**Finding the thickness of a film with (001) faces that gives LaNbO4 (I4_1/a) a chosen ionisation energy**

At which thickness of a film with (001) faces does LaNbO4 (I4_1/a) have an ionisation energy of 6.821 eV, within 0.005 eV? Calculations with PBE in Quantum ESPRESSO 7.5 provide the answer. It is worth keeping in mind that the runs are limited to a fixed set of settings, namely 5.9, 8.8, 11.7 and 14.7 Å.

Our first run is at 14.7 Å. It gives 6.916 eV.

Since the first run, made at the end of the range, gave a value that was too high, every setting that could lower it lies on the same side. We take 8.8 Å next and find 6.904 eV.

We continue in the same direction to 5.9 Å, since the last step did not go far enough, and obtain 6.821 eV.

This agrees with the target within the tolerance, which concludes the search.